**Strain along [001] under uniaxial stress and the mean nearest-neighbour distance of Fe2CoNi8Pt (Amm2)**

The aim is to find the strain along [001] under uniaxial stress at which the mean nearest-neighbour distance of Fe2CoNi8Pt (Amm2) reaches 2.42 Å, within 0.01 Å. Calculations with PET-OMat-S in UPET are used to answer this. Because the runs were restricted to -3.6, -2.4, -1.2 and 0 %, intermediate settings are not considered here.

The search begins at 0 %, where the result is 2.47 Å. It is known that stretching a crystal usually moves its atoms apart. With the current value too high, the search therefore continues at -2.4 %, where the result is 2.42 Å. The result is close enough to the target value of 2.42 Å, so the search ends after two runs.